The task is to find, among 16 films with (001) faces that contain silicon, a crystal with a work function of 2.2 eV, give or take 0.1 eV. Calculations with PBEsol, carried out in Quantum ESPRESSO, are made for one candidate after another. Each candidate's mean nearest-neighbour distance is available from earlier calculations, and the table that follows sets these values side by side.

\begin{tabular}{lrrr}
\hline
candidate & crystal structure & film & mean nearest-neighbour distance (Å) \\
\hline
PtSi(001) & Pnma & 8.9 Å & 2.40 \\
MnSi(001) & P2\_13 & 9.0 Å & 2.31 \\
NbWSi4(001) & – & 12 Å, Si at the surface & 2.55 \\
MnCoSi(001) & Pnma & 13.6 Å & 2.30 \\
HfTiSi4(001) & P2/c & 4.2 Å & 2.45 \\
BaPtSi(001) & P2\_13 & 6.6 Å & 2.56 \\
Ta3Si4Ge2(001) & C222 & 19.9 Å & 2.56 \\
TiSi2(001) & Fddd & 4.2 Å & 2.47 \\
PdRuSi2(001) & P2\_1 & 9.4 Å & 2.41 \\
SrSi2(001) & P4\_132 & 4.9 Å & 2.60 \\
W2MoSi6(001) & C222 & 6.6 Å & 2.52 \\
NiSi(001) & P2\_13 & 8.9 Å & 2.31 \\
Ti4AlSi3(001) & – & 10 Å, Al at the surface & 2.48 \\
BaCaSi2(001) & – & 8 Å, Ba at the surface & 2.73 \\
RuSi(001) & P2\_13 & 4.7 Å & 2.38 \\
CoSi(001) & P2\_13 & 4.4 Å & 2.26 \\
\hline
\end{tabular}

Among films with (001) faces that contain silicon, a larger mean nearest-neighbour distance has mostly gone together with a smaller work function in earlier results, and the search uses this to decide which candidate to try. The first candidate is Ta3Si4Ge2(001), and its work function comes out as 4.3 eV. Since the value lies above the target, we turn to a crystal with a larger mean nearest-neighbour distance, namely BaCaSi2(001) with 2.73 Å, and obtain 2.2 eV. Because this result meets the target of 2.2 eV within the tolerance, this crystal is the one the search was after.